# Finding a target maximum zone-centre phonon frequency without LO shift for SiGe3 (C2/m) by varying the biaxial strain in the (100) plane

Our question is simple to state: what biaxial strain in the (100) plane brings the maximum zone-centre phonon frequency without LO shift of SiGe3 (C2/m) to 495 cm⁻¹, to within 2 cm⁻¹? Calculations with Tersoff in LAMMPS will tell us. Runs are available at -1.6, -0.8, 0, +0.8 and +1.6 % and at no other settings.

The first run, at +0.8 %, gives 475 cm⁻¹. This falls short of the target. To find out which way to move, we make a second run at 0 %, which gives 485 cm⁻¹.

A linear estimate from the last two runs points to about −0.80 %. The nearest setting available is −0.8 %, and there the result is 496 cm⁻¹. That is within the tolerance, and no further runs are needed.